## What biaxial strain in the (111) plane gives InP (zinc blende) the volume per atom we want?

The aim is to find the biaxial strain in the (111) plane that gives InP (zinc blende) a volume per atom of 25.697 Å³, within 0.050 Å³. This is worked out with a series of calculations using PET-OMAD-S in UPET. Results can be obtained for -1.5, -0.75, 0, +0.75 and +1.5 % and nothing in between.

At 0 %, the first calculation comes out at 25.420 Å³. Physics gives a clear hint here, since stretching a crystal usually gives it more volume. As the value so far is too low, the next step is +1.5 %, which yields 25.956 Å³. The last two runs, joined by a straight line, reach the target at roughly +0.78 %. So the next run is at +0.75 %, the nearest setting available, giving 25.688 Å³. This is close enough to the target of 25.697 Å³, and the search stops.